Reaching a chosen density in Li2NbBiO6 (R3) by adjusting the biaxial strain in the (10-10) plane

For Li2NbBiO6 (R3), the biaxial strain in the (10-10) plane giving a density of 6.16 g/cm³ within 0.02 g/cm³ is sought through PBE calculations in VASP. We considered exclusively the values -2, -1, 0, +1 and +2 %.

At 0 %, the initial calculation yields 5.99 g/cm³. Because stretching a crystal usually lowers its density, a result that is too low points to -2 % as the next setting. This run gives 6.16 g/cm³. This value is within the tolerance, and the search stops here after two runs.